A target volume per atom of 14.70 Å³, with a tolerance of 0.01 Å³, is set for Al2CuAg (P-6m2). The required biaxial strain in the (0001) plane is located by calculations with PET-MAD-S 1.6 in UPET 0.3.1. Runs are restricted to -1.5, -1, -0.5 and 0 %.

At 0 %, a value of 14.98 Å³ is obtained in the first run. Because stretching a crystal usually gives it more volume, and the value so far is too high, the search was moved to −1 %. A value of 14.80 Å³ was found. By linear estimate, the target should be reached at about −1.56 %. The next run is therefore made at −1.5 %, which gives 14.71 Å³. The result is close enough to 14.70 Å³, so the search is ended. In total, three runs were made.